Which strain along [100] under uniaxial stress brings the volume per atom of IrRu4W (Amm2) to 13.830 Å³, within 0.010 Å³? PBEsol calculations in VASP give the answer. Runs are possible only at -3.6, -2.4, -1.2 and 0 %.

A first run at -2.4 % yields 13.678 Å³.

The value so far is too low. Since stretching a crystal usually gives it more volume, the next run uses 0 %, which gives 13.825 Å³.

The result is within tolerance, which ends the search after two runs.